Which of the crystals that contain indium comes closest to the wanted effective electron mass

Candidates from a set of 10 crystals that contain indium are calculated in turn, with PBE+D3(BJ) in VASP 6.6.1, until one has an effective electron mass within 0.01 mₑ of 0.24 mₑ. The geometries come from an earlier relaxation with PBE.

The band gap of each candidate is known from earlier calculations and is listed below.

| candidate | structure | band gap (eV) |
|---|---|---|
| AlInBAs2P | C222_1 | 0.50 |
| Al3In2As5 | C2 | 0.81 |
| Al2GaInO6 | R3 | 2.90 |
| In2SiGeO7 | Imma | 1.35 |
| In4SiGe3O14 | R-3m | 1.15 |
| AlInO3 | R-3c | 2.03 |
| In4Si3GeO14 | R-3m | 1.59 |
| AlInO3 | C2/m | 2.34 |
| Al2Ga2InAs5 | Cm | 0.48 |
| Al3InO6 | R3 | 3.51 |

In earlier results for crystals that contain indium, the band gap and the effective electron mass mostly rise together: a larger band gap comes with a larger effective electron mass. The search uses this.

For the first candidate, In4SiGe3O14, the calculated effective electron mass is 0.19 mₑ. A value below the target calls for a larger band gap. The choice is In4Si3GeO14, whose band gap is 1.59 eV, and its result is 0.24 mₑ. The result matches the target of 0.24 mₑ within the tolerance. This crystal is the one looked for.